Sc3Si2N3O4 (I-4m2): adjusting pressure to reach a set minimum direct gap

Runs with r2SCAN in VASP search for the pressure that brings the minimum direct gap of Sc3Si2N3O4 (I-4m2) to 2.68 eV, within 0.01 eV. At 0, 2.5, 5, 7.5 and 10 GPa a run is possible, and at no other setting.

The first run, at 0 GPa, gives 2.60 eV. Run one took an extreme setting and fell short. Settings on one side are all that is left. Trying 5 GPa gives 2.65 eV. From the last two runs, a linear estimate gives roughly 8.0 GPa. 7.5 GPa is the nearest setting on offer, and it yields 2.68 eV. This lies within the tolerance. Done in three runs.